The task is to find, among 17 crystals of space group Pmm2, a crystal with a Debye temperature of 211.48 K within 10.00 K. We calculate one candidate after another with PET-MAD-S 1.6, using UPET 0.3.1. Earlier calculations give the mean nearest-neighbour distance of each candidate, as listed below.

| candidate | mean nearest-neighbour distance (Å) |
|---|---|
| Al5GaSb5As | 2.606 |
| InCuSeS | 2.389 |
| ZnGeCS | 2.062 |
| AlGaIn2Sb2As2 | 2.583 |
| ZnGeSbP | 2.440 |
| WMoSiN | 2.266 |
| NbVN2 | 2.137 |
| Zn2Cd2TeSe2S | 2.500 |
| Ag3Pd3Sn2 | 2.823 |
| AlCuSeS | 2.310 |
| TlCuSeS | 2.408 |
| AlGa3SbP3 | 2.413 |
| MgCdSeS | 2.514 |
| AlAg6Bi | 2.869 |
| GaCuSeS | 2.323 |
| GaIn2AuP4 | 2.417 |
| Al2CuAg | 2.667 |

For crystals of space group Pmm2, earlier results link a larger mean nearest-neighbour distance to a lower Debye temperature in most cases, and this guides the choice.

1. We start with Al2CuAg, whose Debye temperature comes out at 349.25 K.
2. Because the result is too high, we move to a larger mean nearest-neighbour distance and choose AlAg6Bi (2.869 Å). Its result is 170.43 K.
3. We fit a straight line to the last two results and obtain a mean nearest-neighbour distance of about 2.823 Å for the target. The closest remaining candidate, Ag3Pd3Sn2 with 2.823 Å, gives 207.88 K.

The result falls within the tolerance, so this is the crystal the search is after.